I looked for one of 9 single layers with a density of states near the Fermi level of 0.270 states/eV per atom within 0.020 states/eV per atom, calculating the candidates one by one with PW91 in Quantum ESPRESSO 7.5. The candidates' mean nearest-neighbour distances, from calculations done earlier, are set out in this table:

```json
[
  {"candidate": "ReSeS", "mean nearest-neighbour distance (Å)": 2.450},
  {"candidate": "Ga2PbTe4", "mean nearest-neighbour distance (Å)": 2.911},
  {"candidate": "SnTe2", "mean nearest-neighbour distance (Å)": 2.979},
  {"candidate": "ReMoS4", "mean nearest-neighbour distance (Å)": 2.397},
  {"candidate": "VIN", "mean nearest-neighbour distance (Å)": 2.257},
  {"candidate": "TaIN", "mean nearest-neighbour distance (Å)": 2.372},
  {"candidate": "ReMoTe4", "mean nearest-neighbour distance (Å)": 2.720},
  {"candidate": "ReMoSe4", "mean nearest-neighbour distance (Å)": 2.524},
  {"candidate": "NbIN", "mean nearest-neighbour distance (Å)": 2.376}
]
```

Earlier results for single layers show that those with a larger mean nearest-neighbour distance mostly have a lower density of states near the Fermi level, and I used that to guide the choice.

For TaIN, the first candidate, the density of states near the Fermi level came out as 0.749 states/eV per atom.

With the result too high, I turned to Ga2PbTe4, which has a larger mean nearest-neighbour distance (2.911 Å), and obtained 0.260 states/eV per atom.

This crystal fits the target, so no further candidates needed checking.